The aim is to find, among 12 films with (0001) faces, a crystal whose ionisation energy is 8.31 eV to within 0.10 eV. The ionisation energy was computed with PBE0@PBE in GPAW 26.7.0, one candidate at a time. The crystal structures used here had been relaxed beforehand with PBE. Below, the candidates are listed together with their band gap from earlier calculations.

```
candidate,crystal structure,film,band gap (eV)
Si2SeO3(0001),–,"7 Å, Se at the surface",4.3
Li3Sb(0001),P6_3/mmc,8.3 Å,2.3
ZnSnO3(0001),R-3,9.5 Å,4.4
Si5S2O8(0001),–,"9 Å, S at the surface",4.9
Si2SO3(0001),–,"7 Å, S at the surface",4.8
SiO2(0001),P3_121,9.2 Å,6.3
GaInO3(0001),R-3,9.5 Å,3.9
Ge15Sb2N18(0001),–,"8 Å, Sb at the surface",1.9
In2S3(0001),R-3c,8.9 Å,3.4
In2O3(0001),R-3c,4.9 Å,3.3
SiGe(0001),R-3m,"6.5 Å, H-capped",2.7
Al2O3(0001),R-3c,4.4 Å,5.8
```

For films with (0001) faces, earlier results indicate that the ionisation energy is mostly higher where the band gap is larger. The choice of candidates follows this trend. The search begins with Ge15Sb2N18(0001). Its ionisation energy is 6.03 eV. Too low a value calls for a larger band gap. The next candidate is GaInO3(0001), at 3.9 eV, and it gives 7.98 eV. Fitting a straight line to the last two results gives a band gap of about 4.2 eV for the target. The next candidate is Si2SeO3(0001) (4.3 eV), the nearest one remaining, which gives 7.56 eV. Here the rule of thumb does not hold: Si2SeO3(0001) moves the result away from the target. Other factors besides the band gap evidently matter, and the search continues. Since the result is too low, we moved to a larger band gap and calculated Si5S2O8(0001) (4.9 eV), obtaining 8.37 eV. This crystal satisfies the target of 8.31 eV, which ends the search.